**Matching a required minimum optical phonon frequency within a set of crystals that contain aluminium**

This entry documents a search among 13 crystals that contain aluminium for a minimum optical phonon frequency of 52.32 cm⁻¹ (tolerance 6.00 cm⁻¹), evaluating candidates individually with r2SCAN in VASP. The volume per atom of each candidate is known from earlier calculations and is listed below.

```
candidate          volume per atom (Å³)
CaLaAlO4 (I4mm)                    12.1
AlIn2Sb3 (P3m1)                    33.2
Al3Ga2InP6 (Pm)                    21.2
AlW (WC type)                      15.4
Al3InAs4 (I-42m)                   24.1
GaAl3N4 (P-4m2)                    10.7
ZrAl (WC type)                     20.0
AlSb (wurtzite)                    29.5
Sc2AlN3 (P-3m1)                    10.4
Al2In (CdI2 type)                  19.5
AlTlPN (Pmc2_1)                    18.2
Al2Ga2SbN3 (Pm)                    14.9
AlGaNi2 (Heusler)                  11.8
```

The choice of candidate is guided by earlier results for crystals that contain aluminium: where the volume per atom is larger, the minimum optical phonon frequency is mostly lower.

The search starts with Al3Ga2InP6, which gives 66.04 cm⁻¹. As the result exceeds the target, the next candidate should have a larger volume per atom. Al3InAs4, with 24.1 Å³, yields 84.25 cm⁻¹. Against the guiding tendency, the value for Al3InAs4 is further from the target. The search continues, taking this into account, since the volume per atom is not decisive on its own. To bring the result down, a crystal with a larger volume per atom is chosen, namely AlSb at 29.5 Å³, and it yields 50.36 cm⁻¹. The result is close enough to 52.32 cm⁻¹, so this is the crystal that was looked for. The search took three runs.